### Setting the work function of InAg3 (P-6m2) by adjusting the thickness of a film with (11-20) faces

Here the goal is a work function of 3.959 eV for InAg3 (P-6m2), within 0.020 eV, and the setting to vary is thickness of a film with (11-20) faces. All runs use revPBE in SIESTA. Settings other than 4.6, 6.1, 7.7 and 9.2 Å could not be run, so only those values are covered.

The first run, at 7.7 Å, gives 3.726 eV. Since the value is too low and a single point gives no direction, I tried 6.1 Å next, which gives 3.761 eV. Since the change was in the right direction but too small, 4.6 Å comes next, with 3.960 eV. Close enough: the result is within tolerance, and three runs were needed in total.